Here is how I found the share of Te replaced by P at which LaTe (rock salt) has a Poisson's ratio of 0.294, to within 0.002. All runs were done with PBEsol in VASP 6.6.1. I should add that I can only run the calculations at 25, 50, 75 and 100 % and at nothing in between.

At 75 %, the first calculation came out at 0.261. Since the result was too low and one point alone gives no direction, I added a run at 50 %, which came out at 0.273. Drawing a straight line through the last two results puts the target at roughly 6 %. The closest setting I could use was 25 %, and there the result was 0.294. Since this lies within the tolerance, the search was complete after three runs.

All of the runs described so far are listed below, from first to last.

| share replaced (%) | Poisson's ratio |
|---|---|
| 75 | 0.261 |
| 50 | 0.273 |
| 25 | 0.294 |